A formation energy of -0.18 eV/atom, within 0.03 eV/atom, is wanted from one of 12 crystals of space group I-4m2 that contain phosphorus. Calculations with SevenNet-0 in SevenNet test the candidates one after another. The mean atomic mass is already known for each candidate.

| candidate | mean atomic mass (u) |
|---|---|
| Ga5SbP4 | 59.43 |
| Al3Sb2P | 59.24 |
| LaGdP2O8 | 40.51 |
| In5AsP4 | 77.29 |
| AlGa2PN2 | 37.57 |
| CaMnFeP2 | 42.56 |
| BaNbMnP2 | 69.42 |
| In3Sb2P | 103.16 |
| Ga3Sb2P | 80.61 |
| In5Sb2P3 | 91.05 |
| AlB2AsP2 | 30.91 |
| In2CuPSe2 | 80.35 |

Earlier results on crystals of space group I-4m2 that contain phosphorus show mean atomic mass and formation energy rising together in most cases. So a higher mean atomic mass points to a higher formation energy.

Al3Sb2P is tried first. Its formation energy is -0.28 eV/atom. Since the value is too low, the next candidate has a higher mean atomic mass. That is Ga5SbP4, with 59.43 u. Its result is -0.34 eV/atom. The result for Ga5SbP4 moved away from the target, against the rule of thumb. So mean atomic mass is not all that counts. The search goes on. Since the value is too low, the next candidate has a higher mean atomic mass. That is BaNbMnP2, with 69.42 u. Its result is -0.74 eV/atom. The rule of thumb failed for BaNbMnP2. Its result is further from the target, so mean atomic mass is not the whole story. The search continues. Since the value is too low, the next candidate has a higher mean atomic mass. That is Ga3Sb2P, with 80.61 u. Its result is -0.19 eV/atom. The target was -0.18 eV/atom, and this crystal meets it. We stop after four runs.